Finding a crystal with a chosen band gap among crystals of two elements

Which of 13 crystals of two elements had a band gap of 2.689 eV, within 0.100 eV? To find out, we calculated the band gap of one candidate at a time, using LAK in VASP 6.6.1. As a first step, done beforehand, the crystal structures had been relaxed with rev-vdW-DF2.

We already had the mean atomic mass of all candidates, as shown in the table below.

| candidate | mean atomic mass (u) |
|---|---|
| SiC (zinc blende) | 20.05 |
| PbBr2 (Cmce) | 122.34 |
| BP (P-6m2) | 20.89 |
| SnSe (Cmcm) | 98.84 |
| PbCl2 (Cmce) | 92.70 |
| SnS (Pnma) | 75.38 |
| PtTe2 (CdI2 type) | 150.09 |
| BN (P6_3/mmc) | 12.41 |
| SnBr2 (CdI2 type) | 92.84 |
| SiC (P6_3mc) | 20.05 |
| PdTe2 (CdI2 type) | 120.54 |
| CoTe2 (Pnnm) | 104.71 |
| ReTe2 (R3m) | 147.14 |

Among crystals of two elements, a higher mean atomic mass had mostly gone together with a smaller band gap in earlier results. This pattern helped us decide which candidate to try.

The search started with PbCl2. The calculation gave 3.385 eV. Too high. We moved to a crystal with a higher mean atomic mass and chose PdTe2, at 120.54 u. Its result was 0.000 eV. We drew a straight line through the last two results. It reached the target at a mean atomic mass of about 98.42 u, so we took SnSe, the closest remaining candidate at 98.84 u. It gave 0.562 eV. The result was below the target. We therefore picked SnBr2, with a lower mean atomic mass of 92.84 u, and got 2.331 eV. The results and the rule behind the search told us that the wanted crystal should have a mean atomic mass between 92.70 u and 92.84 u. Since no candidate we had not yet tried lay in that range, we stopped there. Of the crystals we computed, SnBr2 came closest, with a value of 2.331 eV.